Using PET-OMat-S in UPET, I searched for the shear strain between [100] and [010] at which the calculated mean nearest-neighbour distance of Al8Co3Cu3Rh2 (Pmm2) equals 2.489 Å to within 0.001 Å. Calculations can be carried out only at the following settings: 0, +1.12, +2.25 and +3.38 %.

I started the search at 0 %, which gave 2.517 Å.

Starting from an extreme setting gave a value that was too high. With every remaining setting on one side, +2.25 % was tried next, and the result was 2.498 Å.

From a linear estimate through the last two points, the target should lie at roughly +3.3 %. I chose +3.38 % as the nearest available setting, which gave 2.489 Å.

With this value inside the tolerance, I stopped the search after three runs in total.